There are 9 crystals of space group Pm to choose from. We want one with a minimum direct gap of 0.83 eV, give or take 0.10 eV. We calculate one candidate at a time with HSE06 in PySCF. The crystal structures were relaxed with r2SCAN before these calculations.

The mean atomic mass of each candidate is already known. It is listed below.

| candidate | mean atomic mass (u) |
|---|---|
| Ga2In2AsP3 | 67.1 |
| Sc2AlBN4 | 23.0 |
| Sn4Te2SeS | 105.1 |
| AlIn3N4 | 53.4 |
| GaIn3N4 | 58.8 |
| AlIn2BN4 | 40.4 |
| ScIn3N4 | 55.7 |
| Cd4Te2SeS | 102.0 |
| AlGa2BN4 | 29.2 |

For crystals of space group Pm, earlier results show that the mean atomic mass and the minimum direct gap mostly move in opposite ways. So a higher mean atomic mass points to a smaller minimum direct gap. I chose candidates with this in mind. Our first candidate is AlGa2BN4, with a calculated minimum direct gap of 4.18 eV. The result is above the target. The next candidate should have a higher mean atomic mass. We choose Cd4Te2SeS, at 102.0 u. It gives 0.71 eV. Since the result is too low, we look for a lower mean atomic mass. Ga2In2AsP3 has 67.1 u. Its result is 0.91 eV. This result is within the tolerance, so the search is over. This is the crystal we wanted.